At what strain along the line at right angles to a shortest lattice vector under uniaxial stress does the ionisation energy of AlHO2 (single layer) reach 5.86 eV, to within 0.01 eV? We answer this with calculations using revPBE in SIESTA 5.4.2. The runs are restricted to -1.2, 0, +1.2 and +2.4 %, and no other settings can be used.

The first run, at 0 %, gives 5.81 eV.

Since the value is too low and one run cannot indicate the direction, we try +1.2 % next. This gives 5.85 eV.

This result is close enough to the target, so no further runs are needed.